This search goes through 12 crystals of three elements to find one with a band gap of 2.061 eV within 0.100 eV. The calculations use HSE03 in VASP, one crystal at a time. The geometries were taken from an earlier relaxation with HSE06.

Known values of the mean atomic mass for the candidates are collected in this table.

```
candidate                  mean atomic mass (u)
ScCuSe2 (R-3m)                             66.6
AlGaRu (Fdd2)                              65.9
SrSnO3 (cubic perovskite)                  50.9
Mg3ZnS4 (P-43m)                            33.3
AlGa3Ru2 (C2)                              73.0
Al3GaRu2 (C2)                              58.8
CaAg2S2 (P-3m1)                            64.0
AlWO4 (C2/m)                               45.8
CuScO2 (R-3m)                              35.1
AlAgSe2 (I-42d)                            73.2
ScCuS2 (R-3m)                              43.2
Mg3ZnSe4 (P-43m)                           56.8
```

For crystals of three elements, previous results indicate that the band gap is mostly smaller where the mean atomic mass is higher. This trend is used to choose candidates.

The first candidate is CaAg2S2, and its band gap comes out as 1.653 eV.

To bring the value up, we go to a lower mean atomic mass. The candidate Al3GaRu2, at 58.8 u, gives 0.434 eV.

Against expectation, the result for Al3GaRu2 is further off. The mean atomic mass is only a rough guide, and the search proceeds. Since the value is too low, the next candidate is ScCuS2, with a lower mean atomic mass of 43.2 u. Its result is 2.179 eV.

From a linear estimate through the last two results, the target lies near a mean atomic mass of 44.3 u. The closest remaining candidate is AlWO4, at 45.8 u, which gives 2.091 eV.

Since this is within the tolerance of the target, no further crystals need to be examined.